### Matching a target c-axis lattice thermal conductivity at 300 K within crystals that contain sulfur

Find one of 14 crystals that contain sulfur whose c-axis lattice thermal conductivity at 300 K is 15.5 W/(m K), within 0.4 W/(m K). You compute the candidates one after another using PBEsol in the unnamed plane-wave code.

The following table shows, for each candidate, the Debye temperature that earlier calculations report.

```
candidate          elastic Debye temperature (K)
Zn3CdSeS3 (R3m)                           289.95
Zn6Te3Se2S (P3m1)                         248.51
GaCuHg2S4 (I-4)                           234.16
Zn2AlCuS4 (I-42m)                         379.11
Zn3TeS2 (P3m1)                            292.74
Hg6Te3Se2S (P3m1)                         137.53
HgS (wurtzite)                            164.55
Ba3SeS2 (P-3m1)                           238.13
Zn5CdSe2S4 (P3m1)                         294.17
MgHg4S5 (I-4m2)                           179.22
Pb3TeSeS (P3m1)                           204.11
Cd2HgS3 (P3m1)                            197.20
Hg4Te2SeS (P3m1)                          139.81
Zn3Te2S (P3m1)                            249.72
```

Among crystals that contain sulfur, those with a higher Debye temperature mostly have a higher c-axis lattice thermal conductivity at 300 K in earlier results, and this guides our choice. The first candidate is Hg4Te2SeS, and its c-axis lattice thermal conductivity at 300 K comes out as 0.5 W/(m K). The result lies below the target. You move to a higher Debye temperature and pick Zn2AlCuS4 (379.11 K), which yields 15.4 W/(m K). The value is close enough to 15.5 W/(m K), so this crystal is the answer.